# Adjusting the pressure to bring CrTeO6 (P4mm) to a target density

Search for the pressure that brings the density of CrTeO6 (P4mm) to 4.9 g/cm³, within 0.1 g/cm³, using PET-MAD-S 1.6 calculations in UPET. Possible settings for the runs: 0, 5, 10 and 20 GPa only.

Starting at 0 GPa gives 4.4 g/cm³. 10 GPa next, because the value is too low and pressure raises the density. Result: 4.7 g/cm³. Drawing a straight line through the last two points puts the target near 16.7 GPa. The closest setting on offer is 20 GPa. Result: 4.9 g/cm³. That meets the target of 4.9 g/cm³ within tolerance. No further runs needed.

Each of the runs above appears in the following table, in chronological order.

<table>
<tr><th>pressure (GPa)</th><th>density (g/cm³)</th></tr>
<tr><td>0</td><td>4.4</td></tr>
<tr><td>10</td><td>4.7</td></tr>
<tr><td>20</td><td>4.9</td></tr>
</table>